# Finding the biaxial strain in the (10-10) plane at which SiGe3 (R3m) has the desired maximum zone-centre phonon frequency without LO shift

Runs with GFN1-xTB in tblite 0.8.0 were used to locate the biaxial strain in the (10-10) plane at which the maximum zone-centre phonon frequency without LO shift of SiGe3 (R3m) equals 322 cm⁻¹ to within 1 cm⁻¹. We can run the calculations at -3, -2, -1 and 0 % and at no other setting.

Starting at -1 %, the result is 330 cm⁻¹. Too high, and one result says nothing about the direction. The next run, at 0 %, gives 322 cm⁻¹. With this result inside the tolerance, the search is complete after two runs.